The question here is at which biaxial strain in the (0001) plane the density of Hf2Ti3CN4 (R3m) comes within 0.02 g/cm³ of 9.15 g/cm³. I answered it with MACE-MPA-0 calculations in MACE. I can only run the calculation at the following settings: -3, -2, -1 and 0 %.

The first run, at 0 %, gives 8.92 g/cm³.

The current value is too low. From physics, stretching a crystal usually lowers its density. The next setting is therefore -2 %, and there the value is 9.15 g/cm³. I accepted this value, since it lies within the tolerance, and made no further runs.